Task: among 14 crystals of space group F-43m, find one with a mean nearest-neighbour distance of 1.9297 Å, within 0.0300 Å. Method: PBEsol. Program: VASP 6.6.1. One candidate per run. The table gives the known mean atomic mass of each candidate.

\begin{tabular}{lr}
\hline
candidate & mean atomic mass (u) \\
\hline
TiInFeCo & 69.4 \\
CsKPtF6 & 53.5 \\
BeMoO4 & 28.2 \\
MgAl4HgO8 & 32.9 \\
TaTeS & 113.5 \\
YMgScOs & 87.1 \\
CsKNaAlH6 & 22.8 \\
InAlSb2 & 96.3 \\
FePd2Pt & 115.9 \\
BaSrNiMoO6 & 47.6 \\
Ni4CuAgTe8 & 101.9 \\
LaLuFe4 & 89.5 \\
KLaFeBiO6 & 53.9 \\
Co5O8 & 32.5 \\
\hline
\end{tabular}

Guide for the search: in earlier results for crystals of space group F-43m, the mean nearest-neighbour distance is mostly larger where the mean atomic mass is higher.

Start with KLaFeBiO6. The run gives 2.0913 Å. Above the target. Next candidate: BaSrNiMoO6, with a lower mean atomic mass of 47.6 u. Result: 2.1053 Å. This step went away from the target, although the rule of thumb said otherwise. So the mean atomic mass does not explain everything. BaSrNiMoO6 is set aside, and the search continues. Since the result is too high, we turn to MgAl4HgO8, which has a lower mean atomic mass (32.9 u). It gives 1.9502 Å. This is the crystal we were looking for. No further candidate is needed.